The question is which pressure brings the lattice parameter b of Ga2O3 (C2/m) to 3.0508 Å, within 0.0020 Å. Each run uses PET-OMat-S in UPET. The search is limited to runs at 0, 1.5, 3 and 6 GPa.

Run one: 3 GPa, with 3.0665 Å. So far the result is too high, and pressure usually shortens the lattice parameters. The search therefore moves to 6 GPa: 3.0517 Å. That meets the target of 3.0508 Å within tolerance. The search stops here, after two runs.